# Finding a crystal with the wanted formation energy among crystals that contain indium

The question: which of 9 crystals that contain indium has a formation energy of -1.11 eV/atom, within 0.05 eV/atom? We calculate the formation energy with PBEsol in VASP, one candidate at a time. For each candidate we already know the mean atomic mass, shown in the table below.

| candidate | structure | mean atomic mass (u) |
|---|---|---|
| LiInAsCl | R3m | 58 |
| AlIn2AsP2 | P3m1 | 66 |
| AlIn3O6 | R-3 | 47 |
| AlGaInP3 | P1 | 51 |
| In5As2P3 | R3m | 82 |
| In2BSb3 | I-4m2 | 101 |
| Y2Sc2Ga2InN7 | Imm2 | 44 |
| Sc3InN4 | P2/c | 38 |
| MgTiIn2S6 | R3 | 49 |

Earlier results for crystals that contain indium show that those with a higher mean atomic mass mostly have a higher formation energy. We use this to guide the choice.

Our first calculation, for Sc3InN4, gives -1.50 eV/atom.

Since the result is below the target, we pick AlGaInP3, with a higher mean atomic mass of 51 u. Result: -0.37 eV/atom.

Drawing a straight line through the two latest results, we expect the target near a mean atomic mass of 42 u. We take Y2Sc2Ga2InN7 (44 u) and get -1.09 eV/atom.

So this is the crystal we wanted, and the search ends here.